### Tb (hcp): the pressure that gives a chosen Fermi velocity

This section asks which pressure gives Tb (hcp) a Fermi velocity of 0.88 ×10⁵ m/s, within 0.01 ×10⁵ m/s, and answers it with PBEsol calculations in VASP 6.6.1. Calculations can be done at 0, 2, 4 and 6 GPa and at no other setting.

A first calculation at 0 GPa yields 0.77 ×10⁵ m/s.

A value that is too low at the outermost setting leaves a single direction open. The search therefore continues with 2 GPa and obtains 0.82 ×10⁵ m/s.

The last two runs, joined by a straight line, point to about 4.4 GPa. At 4 GPa, the nearest setting available, the result is 0.87 ×10⁵ m/s.

This is within the tolerance, and the search ends.